The aim is to identify, among 8 crystals of space group C2/c, a crystal with a formation energy within 0.070 eV/atom of −2.855 eV/atom. The formation energy is obtained with PBEsol in Quantum ESPRESSO for a single candidate at a time.

Earlier calculations provide the mean nearest-neighbour distance for every candidate. These values are given in the following table.

| candidate | mean nearest-neighbour distance (Å) |
|---|---|
| SiO2 | 1.62 |
| AlCuW2O8 | 1.87 |
| GeO2 | 1.74 |
| MoP4 | 2.24 |
| RbReN2F2 | 1.98 |
| CaCoCl5 | 2.30 |
| SnO2 | 1.97 |
| Li2ZrO3 | 2.07 |

The choice follows a trend seen in earlier results for crystals of space group C2/c, in which a larger mean nearest-neighbour distance mostly goes with a higher formation energy. For RbReN2F2, the first candidate, the calculation yields −1.127 eV/atom. The value lies above the target. The search therefore turns to GeO2, whose mean nearest-neighbour distance of 1.74 Å is smaller, and obtains −1.618 eV/atom. As the result exceeds the target, the next candidate should have a smaller mean nearest-neighbour distance. SiO2, with 1.62 Å, gives −2.872 eV/atom. This value agrees with the target of −2.855 eV/atom within the tolerance, so this crystal is the one sought.